### Searching among crystals of two elements for a target volume per atom

Among 11 crystals of two elements, one is sought with a volume per atom of 39.904 Å³, within 1.000 Å³. Since each volume per atom must be calculated with r2SCAN0 in the unnamed code, the candidates are taken one by one. For all candidates, the mean atomic mass is known in advance:

```
candidate,mean atomic mass (u)
ZrSe2 (CdI2 type),83
KBr (rock salt),60
CaSe (rock salt),60
CsI (CsCl type),130
CdS (wurtzite),72
CsBr (CsCl type),106
SrCl2 (fluorite),53
NiO (rock salt),37
ZnSe (zinc blende),72
NaI (CsCl type),75
KI (zinc blende),83
```

Since earlier results for crystals of two elements show that a higher mean atomic mass mostly comes with a larger volume per atom, the candidates are chosen with this in mind.

Starting with CsI, the volume per atom is found to be 48.925 Å³.

Since the value lies above the target, CsBr follows, with its lower mean atomic mass of 106 u. It yields 40.299 Å³.

This agrees with the target of 39.904 Å³ within the tolerance, which identifies the crystal sought after two runs.